The biaxial strain in the (0001) plane at which VSeS (P-6m2) reaches a chosen net spin moment per atom

The task is to find the biaxial strain in the (0001) plane at which the net spin moment per atom of VSeS (P-6m2) reaches 0.172 μB, within 0.005 μB. We answer it with LDA calculations in PySCF. The geometries were taken from an earlier relaxation with PBE+D3(BJ), a method different from the one used here. Here the available settings are -2, -1, 0, +1 and +2 %, and results exist for no others.

A first calculation at 0 % yields 0.159 μB. The result falls short of the target, and one run cannot tell us which way to go. A second run at +2 % gives 0.201 μB. Drawing a straight line through the last two results, we expect the target near +0.6 %. We therefore run at +1 %, the closest available setting, and obtain 0.183 μB. No available setting meets the tolerance. The settings 0 % and +1 % are neighbours and their results bracket 0.172 μB, but both miss it by too much. The best we can offer is +1 %, which gives 0.183 μB, while linear interpolation between the two places the target at roughly +0.5 %.